**Searching films with (010) faces for a given electron affinity**

The task is to pick, from 10 films with (010) faces, a crystal whose electron affinity is 5.68 eV, within 0.07 eV. The electron affinity is computed with LDA in GPAW 26.7.0, one candidate after another.

For each candidate we already have the band gap from earlier calculations:

| candidate | crystal structure | film | band gap (eV) |
|---|---|---|---|
| Zn3SeS2(010) | Cc | 17.2 Å | 2.0 |
| AlIn2As2P(010) | Cm | 4.1 Å | 1.6 |
| YTaO4(010) | P2/c | 5.4 Å | 4.7 |
| AlGa2In2As5(010) | Cm | 6.1 Å | 0.2 |
| SiGeSnN4(010) | P2_1/m | 7.8 Å | 0.2 |
| Si2N2O(010) | Cmc2_1 | 11.0 Å | 3.1 |
| HfTiO4(010) | Pc | 14.7 Å | 2.6 |
| BaSnS2(010) | P2_1/c | 11.9 Å | 1.7 |
| Bi3SbTe4S2(010) | Cm | 8.5 Å | 0.4 |
| Ge5Te4S(010) | Cm | 6.1 Å | 0.4 |

Earlier results show that, for films with (010) faces, those with a larger band gap mostly have a smaller electron affinity. The choice of candidates follows this.

First up is HfTiO4(010), and its electron affinity is 5.01 eV. That is too low, so the next candidate should have a smaller band gap: AlIn2As2P(010), with 1.6 eV. It gives 3.90 eV. Against the trend, AlIn2As2P(010) ends up further from the target. That means the band gap does not account for everything. Since the result is too low, I moved to a crystal with a smaller band gap, namely SiGeSnN4(010) (0.2 eV), which gives 5.71 eV. So this is the one, and the search ends after three runs.